Which of 16 crystals of three elements has a minimum direct gap of 4.175 eV, within 0.200 eV? The minimum direct gap was calculated for one candidate at a time with HSE06 in the unnamed plane-wave code.

The table below gives, for each candidate, the mean nearest-neighbour distance obtained in earlier calculations.

```
candidate,mean nearest-neighbour distance (Å)
ZnMoO4 (P2/c),1.84
MgZrO3 (R-3),2.04
W2SO5 (P4mm),1.86
GaAlSb2 (I-42d),2.66
ScTaO4 (P2/c),1.95
CdPb5S6 (C2/m),2.83
PbZrO3 (R3m),2.10
ZnGeO3 (R-3),1.89
Ru4Si3Ge (R3),2.38
Sn2Pb3S5 (R-3m),2.95
MgGeAs2 (I-42d),2.48
AlAgO2 (P6_3/mmc),1.97
BeCN2 (I-42d),1.53
Sr5TeSe4 (I4/m),3.11
CdSn5S6 (C2/m),2.74
InAgS2 (R-3m),2.68
```

The selection is guided by earlier results for crystals of three elements: in these, a larger mean nearest-neighbour distance mostly goes with a smaller minimum direct gap. The first candidate is Sn2Pb3S5, whose minimum direct gap comes out as 0.318 eV. The next candidate is AlAgO2, selected for its smaller mean nearest-neighbour distance of 1.97 Å, since the previous value was too low. Its result is 4.180 eV. The result falls within the tolerance, so this crystal is the one that was looked for, and the search ends after two runs.